This page records a search among 12 crystals that contain beryllium for a band gap of 0.9 eV (tolerance 0.2 eV). Calculations were done one by one with SCAN in VASP 6.6.1. From earlier calculations I have the mean nearest-neighbour distance for every candidate:

```
candidate     structure  mean nearest-neighbour distance (Å)
MgBe2As2          P-3m1                                 2.38
BeTe          NiAs type                                 2.67
BeSO4               I-4                                 1.49
BeTe          rock salt                                 2.67
Be2SeS            P-4m2                                 2.15
ZrBeSi         P6_3/mmc                                 2.37
BeNi          CsCl type                                 2.23
BeSe        zinc blende                                 2.23
Li2Be2SbAs        P-6m2                                 2.50
BeTe        zinc blende                                 2.44
BeS2               Cccm                                 2.08
BeSiN2            I-42d                                 1.75
```

The choice follows a trend seen earlier among crystals that contain beryllium, where a larger mean nearest-neighbour distance mostly goes with a smaller band gap.

I began with Be2SeS and got 3.0 eV. Too high. I moved to BeTe (zinc blende), whose mean nearest-neighbour distance is larger at 2.44 Å, and got 2.2 eV. To bring the value down I chose BeTe (NiAs type), with a larger mean nearest-neighbour distance (2.67 Å). It gives 0.0 eV. A straight line through the last two results puts the target at a mean nearest-neighbour distance of about 2.58 Å. The nearest candidate left is Li2Be2SbAs (2.50 Å), and it gives 1.1 eV. That matches the target of 0.9 eV within the tolerance, so this crystal is the one, found after four runs.